At which biaxial strain in the (010) plane does the maximum zone-centre phonon frequency without LO shift of Si2GeO6 (C2) come to 1084.9 cm⁻¹, within 0.5 cm⁻¹? Calculations with MACE-MPA-0 in MACE 0.3.16 give the answer. Calculations are available only at the following settings: -1.6, -0.8, 0, +0.8 and +1.6 %.

Starting at +1.6 %, we obtain 1089.6 cm⁻¹. The first run was made at an extreme setting, and the result was above the target. Only one side of the range is left to try. With 0 % the value is 1084.0 cm⁻¹. The runs at 0 % and +1.6 % fall on either side of the target. A run at +0.8 %, in between, gives 1086.5 cm⁻¹. The closest result is 1084.0 cm⁻¹, obtained with 0 %. That setting and its neighbour form the pair 0 % and +0.8 %, whose results bracket 1084.9 cm⁻¹ without either falling within the tolerance. A straight line between them meets the target at approximately +0.29 %.